For 13 films with (001) faces that contain oxygen, the aim is to find one with a work function of 3.78 eV (tolerance 0.06 eV). The work function was obtained one candidate at a time, using PBE in VASP 6.6.1. For each candidate, mean nearest-neighbour distance is already known from earlier calculations and is listed here:

\begin{tabular}{lrrr}
\hline
candidate & crystal structure & film & mean nearest-neighbour distance (Å) \\
\hline
Mn3Ni2O5(001) & – & 11 Å, Ni at the surface & 2.0362 \\
IrO2(001) & rutile & 4.8 Å & 1.9216 \\
LiFeO2(001) & I4\_1/amd & 6.3 Å & 2.0210 \\
LiNiO2(001) & I4\_1/amd & 6.3 Å & 1.9405 \\
VO2(001) & rutile & 5.7 Å & 1.7825 \\
VMnO4(001) & P2\_1/c & 9.8 Å & 1.8121 \\
Sr2CuO4(001) & I4/mmm & 12.4 Å & 2.1193 \\
NaTmO2(001) & I4\_1/amd & 7.7 Å & 2.2408 \\
Sr2AgO4(001) & I4/mmm & 18.7 Å & 2.1793 \\
MgO(001) & Pm-3n & 3.8 Å & 1.9356 \\
NiO(001) & rock salt & 12.6 Å & 2.0553 \\
Sr2FeO4(001) & I4/mmm & 12.4 Å & 2.1047 \\
RhO2(001) & rutile & 9.3 Å & 1.9185 \\
\hline
\end{tabular}

For films with (001) faces that contain oxygen, earlier results show that a larger mean nearest-neighbour distance mostly goes with a smaller work function. This was used to guide the choice. The first candidate is LiFeO2(001), for which a work function of 4.63 eV is obtained. This is too high, so a crystal with a larger mean nearest-neighbour distance is taken next: Sr2AgO4(001), with a mean nearest-neighbour distance of 2.1793 Å. It gives 4.10 eV. The value is too high. A candidate with a larger mean nearest-neighbour distance, NaTmO2(001) at 2.2408 Å, was calculated next and yields 3.82 eV. The search therefore stops here, since this is the crystal that was sought.